Target: a maximum zone-centre phonon frequency without LO shift of 349 cm⁻¹ for AlAgSe2 (I-42d), within 1 cm⁻¹. Variable: biaxial strain in the (100) plane. Method: PBE in the unnamed plane-wave code. Runs are possible only at the following settings: -4.5, -3, -1.5 and 0 %.

A first calculation at 0 % gives 343 cm⁻¹. The first run used the outermost setting and gave a value that is too low. Only settings on one side remain, so the next run uses -1.5 %. It gives 349 cm⁻¹. With this result inside the tolerance of the target, the search is complete.